We want the biaxial strain in its plane that brings the band gap of WSeS (single layer) to 1.409 eV, to within 0.030 eV. Calculations with PW91 in FLEUR MaX-R8.1 are used to find it. The relaxation of the structures was carried out with PBE, before the calculations reported here. Only the settings 0, +0.8, +1.6 and +3.2 % can be used for runs.

The search begins with a run at 0 %, which gives 1.704 eV. With the first result too high and the first setting already at the edge of the range, there is only one direction left to search. Running +0.8 % next gives 1.574 eV. A linear estimate based on the last two runs points to about +1.82 %. At +1.6 %, the closest setting available, we obtain 1.389 eV. Since this is close enough to 1.409 eV, within the tolerance, no further runs are needed. The search took three runs in total.